**Finding the biaxial strain in the (010) plane that gives PdS2 (Pbca) the density we want**

At which biaxial strain in the (010) plane does PdS2 (Pbca) reach a density of 5.035 g/cm³, within 0.010 g/cm³? I worked this out with PBE+D3(BJ) calculations in VASP. Runs are possible at -0.8, 0, +0.8 and +1.6 % and at no setting in between.

I started at 0 %, which gave 5.178 g/cm³.

With the current value too high, and given that stretching a crystal usually lowers its density, the sensible next step was +0.8 %. It produced 5.110 g/cm³.

Drawing a straight line through the last two results puts the target near +1.68 %, so I went to the closest setting, +1.6 %, and got 5.040 g/cm³.

That was close enough, so the search ended after three runs.